To find where the work function of SrAl4 (I4/mmm) equals 3.93 eV within 0.01 eV, we vary the thickness of a film with (100) faces and calculate each setting with r2SCAN+D4 in VASP 6.6.1. A relaxation with r2SCAN provides the crystal structures used here. We compute this quantity only at 6.6, 8.8, 11 and 13.2 Å.

The search begins at 11 Å, which yields 3.69 eV. Being too low, this result needs a second run to indicate the direction. At 8.8 Å, we obtain 3.75 eV. Moving further, to 6.6 Å, gives 3.92 eV, as the previous step went the right way but stopped short of the target. With this value inside the tolerance around the target of 3.93 eV, the search concludes.